The question is at which biaxial strain in the (0001) plane the density of Cr2Mo4CN5 (P3m1) reaches 8.98 g/cm³, within 0.02 g/cm³, and PBEsol calculations in VASP are used to find it. The choice is restricted to -3.6, -2.4, -1.2 and 0 %, since those are the only settings at which runs can be made.

At 0 %, the first result is 8.53 g/cm³. At this point the result is too low. We know that stretching a crystal usually lowers its density, so the search moves to -2.4 %, and that run gives 8.83 g/cm³. Drawing a straight line through the two most recent points puts the target near -3.6 %, so the next run is at -3.6 %, the closest setting available, and it yields 8.98 g/cm³. That falls within the tolerance, so no further runs are needed.

To keep track of everything, I have put all the runs in one table, in the order they were done.

| strain (%) | density (g/cm³) |
|---|---|
| 0 | 8.53 |
| -2.4 | 8.83 |
| -3.6 | 8.98 |